Tuning the lattice parameter a of Ni (fcc) by share of Ni replaced by Cu

This search aimed to find the share of Ni replaced by Cu that brings the lattice parameter a of Ni (fcc) to 3.5180 Å, within 0.0050 Å. All runs used EAM in LAMMPS. Runs were only possible at 0, 25, 75 and 100 %.

A first run was made at 75 % and gave 3.6101 Å. The value was above the target. Since the direction was not yet known, we tried 25 % next and got 3.5632 Å. The step had been in the right direction but too small. A run further on, at 0 %, gave 3.5200 Å. The value was within the tolerance, so we stopped after three runs.